Identifying a crystal with a given density among crystals of space group P-6m2 that contain sulfur

We sought to identify which of 8 crystals of space group P-6m2 that contain sulfur has a density of 5.71 g/cm³, to within 0.04 g/cm³, by calculating the density of one candidate at a time with PBE+D3(BJ) in GPAW. For each candidate the mean atomic mass is already available, and the values are listed below.

| candidate | mean atomic mass (u) |
|---|---|
| MoSnSe2S2 | 72.8 |
| TiV3Se4S4 | 53.7 |
| Ti3ReSe4S4 | 64.5 |
| TaMo3S8 | 60.4 |
| NbMoSe2S2 | 68.5 |
| Nb3MoS8 | 52.6 |
| HfReSe2S2 | 97.8 |
| V3WSe4S4 | 65.1 |

For crystals of space group P-6m2 that contain sulfur, previous calculations indicate that those with a higher mean atomic mass mostly also have a higher density, and the next candidate was chosen on this basis. The search started with HfReSe2S2, yielding 7.90 g/cm³. Since the value was too high, V3WSe4S4 was calculated next, its mean atomic mass of 65.1 u being lower. The result was 5.97 g/cm³. Linear estimation from the two most recent results points to a mean atomic mass of about 60.7 u. Among the remaining crystals, TaMo3S8, with 60.4 u, is closest and gave 5.69 g/cm³. As the value lies within the tolerance, this is the crystal sought, found after three runs.